The objective was a volume per atom of 31.71 Å³ (tolerance 0.30 Å³) for InAs (zinc blende), adjusted through the share of As replaced by Sb. Runs were done in GPAW with PBE. The calculations could be set up at 0, 25, 50, 75 and 100 % and at no other settings.

The starting point was 25 %. The result was 31.03 Å³. The first value was below the target. A probe at 75 % was made next and yielded 34.37 Å³. With the target between the values at 25 % and 75 %, 50 % was chosen next, giving 32.68 Å³. Although 31.71 Å³ fell between the results for 25 % and 50 %, neither was within the tolerance, and these two settings were adjacent. The closest run was 25 %, which gave 31.03 Å³. By linear interpolation, the target corresponded to about 35 %.